Among 8 crystals of space group Pmmm, the search is for one with a band gap of 1.014 eV within 0.080 eV, using PBE+D3 calculations in CP2K, one candidate at a time.

For each candidate, the formation energy is already known from earlier calculations:

```
candidate      formation energy (eV/atom)
Cs2GeSnBrCl5                       −1.548
SiGeO4                             −2.066
Cs2GeSnBr4Cl2                      −1.474
Si2GeSnO8                          −1.989
Si2GeSnS8                          −0.239
SiGe2SnO8                          −1.731
Cs2GeSnBr3Cl3                      −1.505
Si2GeSnSe8                         −0.009
```

Among crystals of space group Pmmm, a higher formation energy has mostly gone with a smaller band gap in earlier results. The choice of candidates follows this trend. For Si2GeSnS8, the first candidate, the band gap comes out as 0.000 eV. This is too low, so a crystal with a lower formation energy is next: Cs2GeSnBr4Cl2, with −1.474 eV/atom. It gives 0.377 eV. Too low. Next comes SiGeO4, whose formation energy is lower, at −2.066 eV/atom, and its result is 2.435 eV. A straight line through the last two results puts the target at a formation energy of about −1.657 eV/atom. Of those left, SiGe2SnO8 comes nearest (−1.731 eV/atom), and it gives 0.986 eV. With this result, the crystal sought has been found.